**Which of the crystals that contain gallium has the wanted formation energy**

The task is to find, among 13 crystals that contain gallium, a crystal whose formation energy is -2.8529 eV/atom to within 0.0800 eV/atom. The formation energy is computed with WC in SIESTA, one crystal after another. Earlier calculations give the volume per atom of each candidate, as listed in the table below.

| candidate | volume per atom (Å³) |
|---|---|
| GaIn3SbP3 (Pmm2) | 26.31 |
| GaInSb2 (F-43m) | 32.17 |
| Sc4AlGaIn2N8 (Cm) | 11.09 |
| GaIn3Sb4 (P-43m) | 33.65 |
| Lu2Ga3In3 (Pmm2) | 20.70 |
| ScGaCu2O4 (P-3m1) | 11.84 |
| Ga2In2AsP3 (Pmm2) | 23.70 |
| AlGaIn2Te3Se (Immm) | 26.56 |
| Ga2InCu3O6 (C2/m) | 11.92 |
| AlGa5N6 (P3m1) | 11.38 |
| Ga3In2Sb4P (R3m) | 29.79 |
| Al3GaO6 (Cm) | 9.84 |
| Li3AlGa2S6 (C2/m) | 16.32 |

In earlier work on crystals that contain gallium, crystals with a larger volume per atom mostly had a higher formation energy. We rely on this trend, within crystals that contain gallium, to pick the next candidate.

The first candidate is Ga3In2Sb4P, and its formation energy comes out as -0.0737 eV/atom. The value exceeds the target, so Al3GaO6, with a smaller volume per atom of 9.84 Å³, comes next and gives -2.8570 eV/atom. The search ends here, since this is the crystal we wanted.